Which pressure gives LaP (rock salt) a Debye temperature of 334.37 K, within 0.60 K? Runs with PBEsol in Quantum ESPRESSO are used to find it. Runs are available only at 0, 2, 4, 6 and 8 GPa.

The first setting is 6 GPa. It gives 338.55 K. This is above the target. A second run at 8 GPa is needed to see the trend. It gives 340.31 K. The last two runs, joined by a straight line, point to about 1.2 GPa. The next run is at 2 GPa, the nearest setting. It gives 332.91 K. A straight line through the last two runs reaches the target at about 3.2 GPa. The nearest available setting is 4 GPa. It gives 336.13 K. The settings 2 GPa and 4 GPa are neighbours. The target of 334.37 K lies between their results. Neither result is within the tolerance. The closer one is 2 GPa, with 332.91 K. A straight line between the two results reaches the target at about 2.9 GPa.